A target density of 5.24 g/cm³, with a tolerance of 0.01 g/cm³, is set for GaInSbAs (P3m1). The required biaxial strain in the (0001) plane is located by calculations with PBE in the unnamed code. The available settings are limited to -0.75, 0, +0.75 and +1.5 %.

The search is started at 0 %, where 5.30 g/cm³ is obtained. The value obtained so far is too high. Since stretching a crystal usually lowers its density, +1.5 % was run next, and 5.18 g/cm³ was obtained.

By linear estimate, the target should be reached at about +0.75 %. The next run is therefore made at +0.75 %, which gives 5.24 g/cm³. The tolerance is met, and the search is concluded after three runs.